Finding the biaxial strain in the (001) plane at which In3AsN2 (Imm2) reaches a target density

We want a density of 6.637 g/cm³ for In3AsN2 (Imm2), within 0.009 g/cm³. The setting to change is the biaxial strain in the (001) plane. All runs are PBEsol calculations in VASP 6.6.1. We can only run the calculation at -2, -1, 0, +1 and +2 %. No other settings are available.

Our first calculation is at 0 %. It yields 6.543 g/cm³. With the value too low, and knowing that stretching a crystal usually lowers its density, we choose -1 %. This run gives 6.588 g/cm³. Fit a straight line to the last two points. It predicts the target at about -2.1 %. So we try -2 %, which gives 6.638 g/cm³. It is within the tolerance. So three runs were enough to reach the target.

The next table gives every run from this text, from first to last.

```json
[
  {"strain (%)": 0, "density (g/cm³)": 6.543},
  {"strain (%)": -1, "density (g/cm³)": 6.588},
  {"strain (%)": -2, "density (g/cm³)": 6.638}
]
```